**Selection from crystals of three elements on the basis of volume per atom**

We require a crystal, from 12 crystals of three elements, whose volume per atom is 27.14 Å³ (tolerance 0.60 Å³). Each candidate is calculated in turn with VASP at the PBEsol level. Each candidate's mean atomic mass is known in advance, as shown here.

| candidate | structure | mean atomic mass (u) |
|---|---|---|
| Ga3InAs4 | P-43m | 78.0 |
| TlHO4 | F-43m | 44.9 |
| GeSnH6 | I4/m | 24.7 |
| Mg3BiSb | Cm | 80.7 |
| TiTaTe4 | P-3m1 | 123.2 |
| Be3GeS4 | P-43m | 28.5 |
| AuSbBr4 | P4/mmm | 106.4 |
| WSeS | P-3m1 | 98.3 |
| LiTlS2 | P-4m2 | 68.9 |
| LuAsF6 | R-3 | 45.5 |
| MgCu2Br4 | P-1 | 67.3 |
| BeCd2O3 | P-3m1 | 47.0 |

The selection draws on earlier results for crystals of three elements, in which a higher mean atomic mass has mostly been accompanied by a larger volume per atom.

Starting with MgCu2Br4, the volume per atom comes out at 25.23 Å³. Next comes Mg3BiSb, chosen for its higher mean atomic mass of 80.7 u because the last result was too low, and it yields 26.66 Å³. This crystal fits the target, and the search stops here.